### Matching a wanted substitution energy within point defects in crystals that contain tungsten

This part records a search among 13 point defects in crystals that contain tungsten for a substitution energy of 2.6 eV, within 0.2 eV. Each candidate was calculated on its own with PET-OMat-S+D3(BJ) in UPET.

Here are the candidates with their change in volume per atom, as found in earlier calculations:

```
candidate   crystal structure                      defect  change in volume (%)
W3MoSe4S4                P3m1  Bi-doped, cell of 36 atoms                 1.952
WMoSe4                  P-6m2  Bi-doped, cell of 24 atoms                 4.606
W2Mo2TeS7                P3m1  Cl-doped, cell of 36 atoms                 0.198
W3MoSe6S2                P3m1  Cl-doped, cell of 36 atoms                 0.403
W4TeSe7                  P3m1  Sb-doped, cell of 48 atoms                 0.612
W2TeSe3                  P3m1   P-doped, cell of 24 atoms                -1.756
WMoSeS3                  P3m1  Cr-doped, cell of 24 atoms                -1.183
W3MoS8                   Pmm2  Fe-doped, cell of 24 atoms                -1.491
WMo3S8                   Pmm2  Re-doped, cell of 24 atoms                -0.195
W2Mo2Se5S3               P3m1  Bi-doped, cell of 36 atoms                 2.747
WS2                  P6_3/mmc  Te-doped, cell of 24 atoms                 3.457
W3MoSe8                  Pmm2   P-doped, cell of 24 atoms                -0.914
WMoSe2S2                 P3m1  Te-doped, cell of 24 atoms                 2.918
```

In my earlier results for point defects in crystals that contain tungsten, those with a larger change in volume per atom mostly also have a higher substitution energy. I used this to guide the choice, but only within point defects in crystals that contain tungsten. For the first candidate, Cl-doped W2Mo2TeS7, I obtained 0.8 eV. Since the result was too low, the next candidate needed a larger change in volume per atom. I chose Bi-doped W3MoSe4S4, with 1.952 %, and got 2.5 eV. Since this result is within the tolerance, I stopped here. This is the crystal the search was for.